Using PBEsol in GPAW, we searched for the strain along [1-100] under uniaxial stress at which the band gap of Si3Ge3N8 (R-3m) equalled 1.588 eV within 0.010 eV. Calculations were limited to the settings 0, +1.2, +2.4 and +3.6 %.

The first run, at 0 %, gave 1.662 eV. With the first run at the end of the available range and its result too high, every remaining candidate lay on one side. We took +2.4 % next and obtained 1.507 eV. A straight line through the last two runs reached the target at about +1.1 %. The nearest available setting was +1.2 %, which gave 1.588 eV. This fell within the tolerance, so the search was complete after three runs.